For CaSi2 (R-3m), the c-axis phonon-limited resistivity at 300 K is to be brought to 25.09 μΩ cm, within 0.10 μΩ cm, by choice of pressure. Each run is a calculation with PBEsol in the unnamed plane-wave code. Runs can be carried out at 0, 1, 2 and 4 GPa and at no other setting.

Starting at 1 GPa gives 26.96 μΩ cm. The value is too high, and the direction is not yet known. A second run at 0 GPa gives 27.68 μΩ cm. From the last two runs, a straight line puts the target near 3.6 GPa. Taking the closest setting, 4 GPa, gives 25.13 μΩ cm. This meets the target 25.09 μΩ cm within the tolerance. The search ends, having taken three runs.